Ba2ZrTiO6 (P4/mmm): finding the strain along [110] under uniaxial stress that gives a chosen transverse strain

For Ba2ZrTiO6 (P4/mmm), the aim is a transverse strain of 0.52 % within 0.05 %. The strain along [110] under uniaxial stress is varied, and each setting is calculated with rigid-ion Morse in LAMMPS 22 Jul 2025. The available settings for this search are -2, -1, +1 and +2 %, so the answer has to be taken from these alone.

We begin at +1 %, which yields −0.25 %.

Because a crystal that is stretched in one direction usually shrinks across it, a result that is too low tells us which side of the range to try next. We therefore choose −1 % and obtain 0.26 %.

A straight line through the last two runs reaches the target at about −2.0 %. The nearest available setting is −2 %, which gives 0.53 %.

This lies within the tolerance, which completes the search.